### Finding the biaxial strain in the (001) plane that gives Fe2NiPt5 (I4/mmm) a chosen volume per atom

Using MACE-MPA-0 in MACE 0.3.16, we look for the biaxial strain in the (001) plane that brings the volume per atom of Fe2NiPt5 (I4/mmm) to 13.947 Å³, with a tolerance of 0.020 Å³. The available settings are limited to -3.6, -2.4, -1.2 and 0 %.

The first run, at 0 %, gives 14.444 Å³. Our current value is too high, and stretching a crystal usually gives it more volume. The search therefore moves to -1.2 %, which gives 14.286 Å³. Drawing a straight line through the last two results, we expect the target near -3.8 %. We take the closest available setting, -3.6 %, and get 13.954 Å³. This lies within the tolerance around the target of 13.947 Å³, and the search stops after three runs.